## Selection of a crystal by formation energy from crystals that contain silicon

This search runs through 12 crystals that contain silicon one at a time, calculating the formation energy with MACE-MPA-0 in MACE, until one gives −0.92 eV/atom within 0.10 eV/atom. The table lists the mean nearest-neighbour distance of every candidate, taken from earlier calculations.

| candidate | mean nearest-neighbour distance (Å) |
|---|---|
| Mg4Si3SnN8 (P3m1) | 1.846 |
| Ti3W2Si3 (P6_3/mcm) | 2.537 |
| Zr2Nb3Si2N3 (Cm) | 2.236 |
| ZrSi2GeO8 (P3m1) | 1.671 |
| Sc2Si2O7 (C2/m) | 1.724 |
| Mg3Si2GeSb6 (P31m) | 2.652 |
| SiGe3O8 (P-4m2) | 1.683 |
| ZrHfSi2O8 (P1) | 1.710 |
| PdIrRuSi6 (P3m1) | 2.454 |
| TiTaSiC (P4/mmm) | 2.332 |
| Cu3Si (Cu3Au type) | 2.572 |
| RuSi (P6_3/mmc) | 2.347 |

Previous results on crystals that contain silicon indicate that the formation energy is mostly higher when the mean nearest-neighbour distance is larger. This trend directs the search.

The search starts with TiTaSiC, which gives −0.09 eV/atom.

The value is too high. The candidate Zr2Nb3Si2N3 has a smaller mean nearest-neighbour distance, 2.236 Å, and its result is −0.89 eV/atom.

The crystal meets the criterion, so no further candidate is needed. Total: two runs.